Which of 9 crystals of space group R3 has a band gap of 3.3 eV, within 0.2 eV? We calculate the band gap for one candidate at a time, with HSE06 in the unnamed code. The atomic positions and cells had been relaxed with PBEsol before these runs.

For each candidate we already know the mean atomic mass:

| candidate | mean atomic mass (u) |
|---|---|
| ScGa2InO6 | 39.52 |
| SrSiSb | 79.16 |
| Mg2CdHg3O6 | 71.57 |
| MgHfAl2O6 | 35.28 |
| SrGeSb | 94.00 |
| Li4TaNb2BiO12 | 39.77 |
| AlFe2BiO6 | 44.36 |
| SrSnSb | 109.36 |
| Mn2FeAgO6 | 36.96 |

For crystals of space group R3, earlier results link mean atomic mass and band gap. Where the mean atomic mass is higher, the band gap is mostly smaller. This helps us pick candidates.

Our first choice is SrGeSb. The calculated band gap is 0.0 eV. This is too low. So we pick a crystal with a lower mean atomic mass: AlFe2BiO6, with 44.36 u. It gives 0.0 eV. This lies below the target. So we move to a lower mean atomic mass. MgHfAl2O6 has 35.28 u and gives 6.9 eV. A linear estimate through the two most recent results gives a mean atomic mass of about 40.02 u. Of the candidates still available, Li4TaNb2BiO12 lies nearest at 39.77 u, and its result is 3.4 eV. This is the crystal we want. It took four runs to find it.